### Finding a match for a specified linear thermal expansion coefficient at 300 K among crystals of three elements

The goal was to identify which of 15 crystals of three elements has a linear thermal expansion coefficient at 300 K of 19.39 ×10⁻⁶/K to within 0.60 ×10⁻⁶/K. For this purpose, the linear thermal expansion coefficient at 300 K was calculated with PBEsol in Quantum ESPRESSO 7.5, one candidate after another. Earlier calculations provide the bulk modulus for each candidate, and these values are collected in the following table.

```
candidate             bulk modulus (GPa)
LiMgP (half-Heusler)               55.71
Sc4As3P (Pm-3m)                    95.66
CsAu3Se2 (P-3m1)                   13.50
Ca2AsI (R-3m)                      33.95
Mg8Si3Ge (Pm-3m)                   55.20
Ti3NbC4 (Pm-3m)                   283.85
Sc3PbC (Pm-3m)                    105.50
Al3Rh2Ru (P-3m1)                  217.53
ScZrN2 (P4/mmm)                   245.36
Al2CuRh (Heusler)                 171.78
RbScSe2 (R-3m)                     43.40
Mg2AgAu (P4/mmm)                   83.56
HgCdSe2 (R3m)                      51.86
CuRh2Sn (Heusler)                 206.38
La4PTe3 (Pm-3m)                    66.85
```

Since earlier results for crystals of three elements show that a smaller linear thermal expansion coefficient at 300 K is mostly found where the bulk modulus is higher, the search was directed accordingly. We began with RbScSe2, for which the calculation yields 16.14 ×10⁻⁶/K. As the value lies below the target, the search continued with CsAu3Se2, which has a lower bulk modulus of 13.50 GPa and gives 35.57 ×10⁻⁶/K. A straight line through the last two results puts the target at a bulk modulus of about 38.40 GPa. Of those left, Ca2AsI comes nearest (33.95 GPa), and it gives 19.86 ×10⁻⁶/K. With agreement within the tolerance, this crystal is the one sought, found after three runs.